## Finding the biaxial strain in the (001) plane that gives Sn (diamond) a chosen volume per atom

For Sn (diamond), what biaxial strain in the (001) plane gives a volume per atom of 34.8 Å³ within 0.1 Å³? Calculations with r2SCAN, done in VASP, will tell us. Runs were not possible at arbitrary settings. We could use -1.5, -0.75, 0, +0.75 and +1.5 % and no others.

The first run, at 0 %, gives 35.4 Å³. The result so far is too high. Since stretching a crystal usually gives it more volume, the next setting should lie on the side that corrects this, so we ran −1.5 %, which gave 34.8 Å³. That is close enough to the target of 34.8 Å³, and no further runs were needed. In total the search took two runs.